Calculations with mBJ in VASP are made for one candidate at a time to find which of 11 crystals of space group I-4 has a minimum direct gap of 4.8 eV to within 0.2 eV. The crystal structures were relaxed with PBE beforehand. The mean atomic mass is already known for all candidates and is listed as follows.

```
candidate   mean atomic mass (u)
SiGeSn2O8                     39
In2CdTe4                     122
Cu2HgSiSe4                    84
Ga2CdTe4                     109
AlGaCu2S4                     44
Cu2HgSiTe4                   108
LaLuNb2O8                     52
YNbSi2O8                      30
Al2CdTe4                      97
Zn2WMoO8                      45
Zr2SiGeO8                     34
```

Guiding rule, from earlier results for crystals of space group I-4: the mean atomic mass and the minimum direct gap mostly move in opposite directions, so a higher mean atomic mass points to a smaller minimum direct gap.

Starting with In2CdTe4, the calculated minimum direct gap is 1.5 eV.

The result is too low. LaLuNb2O8, with a lower mean atomic mass (52 u), follows and gives 4.8 eV.

This crystal meets the target, and no further candidates need to be checked.